Out of 12 crystals of space group Imm2, which has a formation energy of -0.3115 eV/atom, within 0.0600 eV/atom? I computed candidates one after another with r2SCAN in VASP 6.6.1.

Previous calculations provide the mean nearest-neighbour distance for each candidate, listed below.

```
candidate     mean nearest-neighbour distance (Å)
TiNbVN3                                    2.0895
Al5As4P                                    2.4235
IrRu3                                      2.6555
Hg2SiH2O5                                  1.5104
GaIn2P3                                    2.4281
Hf2TiNb2C2N3                               2.2048
P3N5                                       1.6584
Zn2CdWO6                                   1.9384
Mg2PbTe2Se                                 2.7610
HfTaGeO6                                   2.0968
Ga5Sb3P2                                   2.4567
Al2GaB2As5                                 2.2888
```

The choice uses a trend from earlier results for crystals of space group Imm2: where the mean nearest-neighbour distance is larger, the formation energy is mostly higher too.

I started with IrRu3. Its formation energy comes out as -0.0433 eV/atom.

Since the value is too high, the next candidate is Ga5Sb3P2, whose mean nearest-neighbour distance is smaller (2.4567 Å). Result: -0.2922 eV/atom.

It matches -0.3115 eV/atom, which ends the search after two runs.